This section searches 10 crystals that contain tin for a bulk modulus of 77.49 GPa, with a tolerance of 3.00 GPa. The bulk modulus of each candidate is computed in turn with CP2K 2026.2 at the PBE+D3 level. Values of the formation energy from earlier calculations are available for the candidates and are summarised below.

| candidate | structure | formation energy (eV/atom) |
|---|---|---|
| GeSn2Sb | Cm | 0.08 |
| ZnSnSeC | I2_12_12_1 | 0.26 |
| Sn3N4 | P6_3/m | 0.38 |
| Ge9Sn | Imm2 | 0.02 |
| GaGeSn2 | Cm | 0.07 |
| SnS2 | P6_3mc | -0.43 |
| SnPbBr6 | R3 | -0.96 |
| Sn2TeSeS2 | P3m1 | -0.28 |
| SnS2 | CdI2 type | -0.43 |
| SiSnC2 | P6_3mc | 0.47 |

Among crystals that contain tin, a higher formation energy has mostly gone together with a higher bulk modulus in earlier results, and the choice was made accordingly.

For the first candidate, Ge9Sn, the result is 53.90 GPa.

Too low a value calls for a higher formation energy. The next candidate, Sn3N4 with 0.38 eV/atom, gives 102.97 GPa.

From the last two results, a linear estimate gives roughly 0.19 eV/atom for the formation energy. The candidate left that comes nearest is ZnSnSeC (0.26 eV/atom). It gives 77.99 GPa.

This is the crystal being searched for, and the search ends after three runs.